This section searches for the share of Sc replaced by In at which ScN (rock salt) has a mean nearest-neighbour distance of 2.3038 Å, within 0.0050 Å. The runs use PBE in VASP. At present, the runs are limited to 0, 25, 50, 75 and 100 %.

At 75 %, the starting run gives 2.3339 Å.

Too high so far. A single point cannot tell which way the value moves, so another run is made at 50 %, giving 2.3015 Å.

Since this lies within the tolerance of the target, no further runs are needed.